The task is to find the pressure at which Si2GeO6 (C222) has a density of 2.79 g/cm³, to within 0.01 g/cm³. The density is calculated with PBE in VASP. Only the settings 0, 2, 4, 6 and 8 GPa are available for the runs, so the answer has to be one of these.

We start at 2 GPa. The result is 2.83 g/cm³. The value so far is too high. Since pressure raises the density, the next setting to try is 0 GPa, which gives 2.78 g/cm³. The search is therefore complete after two runs, with the result within the tolerance. If we interpolate between the runs, exactly 2.79 g/cm³ corresponds to about 0.40 GPa.